Here the aim is to find, among 15 crystals that contain cadmium, one with a maximum zone-centre phonon frequency without LO shift of 125 cm⁻¹, within 20 cm⁻¹. The calculations use PET-OMat-S in UPET and cover one candidate at a time. The table below lists the bulk modulus of each candidate. These values come from earlier calculations.

```
candidate           bulk modulus (GPa)
Mg3Zn2Cd3Te8 (Pm)                   36
ZnCdHg4S6 (Cm)                      52
CaCdFe4O8 (R3m)                    136
MgCd4Se5 (R3m)                      45
CdAs2O6 (P-31m)                    128
Zn2CdSe2S (I-4m2)                   54
Cs5Cd2As3 (I4/mmm)                  18
MnCdTeSe (P3m1)                     53
Mg2BeCd2HgS6 (Pm)                   57
Al4CdAs4Te (R3m)                    59
Zn2CdNi (P4/mmm)                    79
BeCdSeS (R3m)                       57
Cd6Te3SeS2 (P31m)                   41
Cd3Hg2Se3S2 (R3m)                   46
Cd4SnSe5 (I4/mmm)                   55
```

Earlier work on crystals that contain cadmium gives a rule. A higher bulk modulus mostly means a higher maximum zone-centre phonon frequency without LO shift. The search follows this rule.

The first candidate is BeCdSeS. Its maximum zone-centre phonon frequency without LO shift comes out as 511 cm⁻¹. The value is too high. So the search moves to a lower bulk modulus. The next candidate is Cs5Cd2As3 (18 GPa), which gives 127 cm⁻¹. This is the crystal that was looked for. The search ends here.